The aim of this part of the work was to locate the biaxial strain in the (100) plane for which the strain normal to the plane of MoSeS (C2/m) equals 1.08 % within a tolerance of 0.10 %. The calculations were carried out with LDA in CP2K. Since runs are possible only at -2, -1, +1 and +2 %, the answer is restricted to these values.

The search started from −1 %, which gives a value of 0.50 %. It is known that a crystal that is stretched in a plane usually gets thinner across it. As the current result was too low, this pointed to −2 % as the next setting, and the run there gave 1.03 %. This value lies within the tolerance, so the search was complete after two runs.